# Screening films with (10-10) faces by surface energy

Which of 13 films with (10-10) faces has a surface energy of 0.6 J/m², within 0.1 J/m²? The surface energy is calculated for one candidate at a time, with PBEsol in VASP.

Each candidate has a known mean nearest-neighbour distance. These values come from earlier calculations and are listed below.

```
candidate,crystal structure,film,mean nearest-neighbour distance (Å)
GaP(10-10),wurtzite,16.6 Å,2.327
Ag(10-10),hcp,9.9 Å,2.819
MgZnCdTe3(10-10),P6_3mc,7.7 Å,2.675
SrCaMg4(10-10),P6_3mc,16.5 Å,3.267
NiPd(10-10),R-3m,3.8 Å,2.452
GaInN2(10-10),R-3m,3.6 Å,2.036
ZrHf2CN2(10-10),P-3m1,8.4 Å,2.124
PdTe2(10-10),CdI2 type,17.5 Å,2.657
IrSn(10-10),NiAs type,6.9 Å,2.621
PdSb(10-10),NiAs type,10.6 Å,2.683
Pd6Si2Ge(10-10),P-62m,17.0 Å,2.427
VBe2(10-10),P6_3/mmc,7.5 Å,2.194
TaN(10-10),NiAs type,5.1 Å,2.107
```

Among films with (10-10) faces, a larger mean nearest-neighbour distance mostly goes with a lower surface energy. Earlier results show this. We use it to pick the next candidate. First up: GaInN2(10-10), with a surface energy of 1.7 J/m². Too high. We move to a larger mean nearest-neighbour distance and pick NiPd(10-10) (2.452 Å). The result is 2.1 J/m². This goes against the rule of thumb. NiPd(10-10) moved the result away from the target. Other factors matter besides mean nearest-neighbour distance. The search continues. Since the result exceeds the target, the next candidate has a larger mean nearest-neighbour distance. I took Ag(10-10) (2.819 Å) and obtained 1.0 J/m². Above target, so the search turns to a larger mean nearest-neighbour distance. SrCaMg4(10-10) has 3.267 Å and gives 0.6 J/m². Close enough. This is the crystal with a result near 0.6 J/m², and no more candidates are needed.